Using SevenNet-l3i5 in SevenNet, we calculate the longitudinal speed of sound of 12 crystals that contain germanium one by one until one reaches 4.3 km/s, within 0.2 km/s. The mean atomic mass of each candidate is already known and is listed in the table below.

```
candidate      structure  mean atomic mass (u)
Mg4SiGe2SnO12         P1                  29.1
Si7Ge               Pmm2                  33.7
Al2Pt9Ge           P-3m1                 156.9
TiWGe               I4mm                 101.4
MgGeO3              Pnma                  29.0
SiGe3S8               C2                  41.9
Mg4ZrGeO8           C2/m                  27.8
VWGe                I4mm                 102.5
ZrGeO4            Pmn2_1                  38.0
GePbSeS           P4/mmm                  97.7
MgZnGe2O6           C2/c                  33.1
Ni2SiGe           Pmc2_1                  54.5
```

Within crystals that contain germanium, the longitudinal speed of sound has mostly been lower where the mean atomic mass is higher, according to earlier results. This rule, limited to crystals that contain germanium, steers the choice of candidates. The first candidate is Si7Ge, with a longitudinal speed of sound of 7.5 km/s. That is too high, so the next candidate has a higher mean atomic mass: VWGe, with 102.5 u. It gives 4.4 km/s. With this result the search is complete, and this is the crystal that was looked for.